Searching single layers that contain sulfur for a crystal with a given electron affinity

One candidate at a time, vdW-DF-cx calculations in SIESTA give the electron affinity of 12 single layers that contain sulfur, until one reaches 4.18 eV within 0.07 eV. Before these calculations, all structures had been relaxed with PBE+D3(BJ).

Earlier calculations provide the band gap for the candidates as follows.

```
candidate  band gap (eV)
Ti2Sn3S10          0.864
ZrHfS4             1.028
SnS2               1.515
HfS2               1.146
WS2                1.965
In2SeS             1.798
ZrHf3S8            1.085
Ga3SeS2            2.348
Hf2TiSnS8          0.593
W2MoS6             1.857
InS                1.958
WMoS4              1.835
```

Earlier results for single layers that contain sulfur show that those with a larger band gap mostly have a smaller electron affinity. The search uses this to choose the next candidate.

1. Calculation of In2SeS comes first and gives 4.31 eV.
2. Too high. The next candidate, W2MoS6, has a larger band gap of 1.857 eV and gives 4.11 eV.

With this value inside the tolerance, the crystal is the one sought, and the workflow finishes after two runs.